## Required strain along [0001] under uniaxial stress for a target density in ZnO (wurtzite)

This memo tracks a search on ZnO (wurtzite). The strain along [0001] under uniaxial stress is varied until the density is 5.671 g/cm³ within 0.004 g/cm³. All runs use PET-OMAD-S in UPET. Results can be obtained only for -1.5, 0, +1.5 and +3 %.

The first run is at -1.5 %. It gives 5.752 g/cm³. The value so far is too high. Since stretching a crystal usually lowers its density, the next setting is 0 %. It gives 5.722 g/cm³. The last two points, joined by a straight line, hit the target near +2.6 %. Next run: +3 %. Result: 5.669 g/cm³. This is within the tolerance. The search ends after three runs.